The target here is an electron mean free path at 300 K of 52 nm for Ag (fcc), accepted within 1 nm. Runs at different values of the pressure are calculated with r2SCAN in the unnamed plane-wave code until one meets it. Calculations are possible at 0, 1.5, 3 and 4.5 GPa. Settings in between these values are not covered.

The starting point is 0 GPa, and the result there is 49 nm. Because the first run was made at an extreme setting and came out too low, every remaining choice lies on one side of it. The workflow therefore moves to 1.5 GPa, and this run returns 52 nm. This result is within the tolerance, so the search ends here.